## GaIn4Sb5 (Imm2): finding the share of Sb replaced by As that gives a chosen lattice parameter c

We seek the share of Sb replaced by As at which the lattice parameter c of GaIn4Sb5 (Imm2) comes to 6.145 Å, within 0.020 Å. Each run is a calculation with PBEsol in GPAW 26.7.0. Runs are possible at 0, 40, 60, 80 and 100 % and at no other setting.

The first run, at 0 %, gives 6.400 Å.

With the first run at the edge of the range and its value too high, one side of the range is closed. The next run is at 60 %. Its value is 6.158 Å.

This lies within the tolerance. The search ends here.